## Finding the strain along [100] under uniaxial stress that gives In6TeSe2S3 (Cm) the minimum direct gap I want

Which strain along [100] under uniaxial stress brings the minimum direct gap of In6TeSe2S3 (Cm) to 1.025 eV, within 0.020 eV, can be answered with HSE06@PBE calculations in GPAW 26.7.0, and that is what was done here. Before these calculations, all structures had been relaxed with PBE+D3(BJ). Runs are only possible at -3.6, -2.4, -1.2 and 0 %, so the answer has to come from one of those settings.

The first run, at 0 %, gives 0.990 eV. The first run used the setting at the very end of the range, and its result was too low, so the search continued with the settings on the only side left, beginning with −1.2 %. It gave 1.081 eV. No available setting hits the target. The neighbouring settings −1.2 % and 0 % bracket 1.025 eV, yet both miss it by more than the tolerance, with 0 % coming closest at 0.990 eV. Interpolating linearly between them puts the target at roughly −0.5 %.